# Finding the biaxial strain in the (001) plane that gives Fe2CoNi (P4/mmm) a chosen density

For Fe2CoNi (P4/mmm) I look for the biaxial strain in the (001) plane at which the density comes to 8.36 g/cm³, within 0.01 g/cm³, using PET-OMat-S calculations in UPET. Keep in mind that the only settings I am able to compute are -2.25, -1.5, -0.75 and 0 %.

At 0 % I obtain 8.32 g/cm³.

Since the value is too low and stretching a crystal usually lowers its density, I shift to −0.75 %. The result there is 8.36 g/cm³. That meets the target 8.36 g/cm³ within the tolerance, and I stop.